The share of P replaced by As at which MgP4 (P2_1/c) reaches a given reflectance at 589 nm

This part of the data set asks at which share of P replaced by As the reflectance at 589 nm of MgP4 (P2_1/c) reaches 29.56 %, within 0.30 %. The answer comes from calculations with r2SCAN (shifted to the r2SCANh gap) in VASP. Calculations exist at 0, 12.5, 50, 75 and 100 %. Settings in between were not run.

At 0 %, the first calculation gives 29.00 %. The search started at one end of the available settings. That first value is too low, so the remaining candidates all lie on one side, and 12.5 % comes next. Its result is 29.77 %. This meets the target of 29.56 % within the tolerance. The search took two runs in total.